Using UPET 0.3.1 and PET-OMAD-S, the volume per atom of 10 crystals of space group R3 that contain oxygen is calculated one candidate at a time until a value of 13.6 Å³ within 0.1 Å³ is found. For every candidate, the mean atomic mass is available in advance, as listed here.

```
candidate,mean atomic mass (u)
MgZnSn2O6,42.31
Li2HfMoO6,38.43
MgZnGe2O6,33.09
Nb2PbO6,54.33
Zn2SiSnO6,37.35
AlGa2InO6,37.72
Sc2AlGaO6,28.26
Zn2WGeO6,48.32
Na2TaNbO6,41.58
MgZnSi2O6,24.18
```

A trend is known from earlier results for crystals of space group R3 that contain oxygen: a higher mean atomic mass mostly goes with a larger volume per atom. It is applied here to guide the choice.

The search starts with Sc2AlGaO6, which gives 10.2 Å³.

As the last value lies below the target, Zn2WGeO6, with a higher mean atomic mass of 48.32 u, follows. It yields 11.9 Å³.

With the result too low, Nb2PbO6 is calculated next, as its mean atomic mass of 54.33 u is higher. The value obtained is 13.6 Å³.

This crystal is therefore the one sought, and the search ends after three runs.